## Finding the thickness of a film with (100) faces at which HfO2 (P4_2/nmc) reaches a target surface energy

At which thickness of a film with (100) faces does the surface energy of HfO2 (P4_2/nmc) come to 1.62 J/m², within 0.02 J/m²? This is determined with SevenNet-l3i5+D3(BJ) in SevenNet 0.13.0. Computations were restricted to 5.3, 8.9, 12.4 and 16 Å.

At 8.9 Å, the first run yields 1.80 J/m². This exceeds the target, and a single point does not show which way to move. A run at 5.3 Å gives 2.05 J/m².

The last step went the wrong way, so the next run is at 12.4 Å, on the other side. It gives 1.67 J/m². Right direction, but not far enough. The next run, at 16 Å, gives 1.61 J/m². This lies within tolerance, so the search stops after four runs.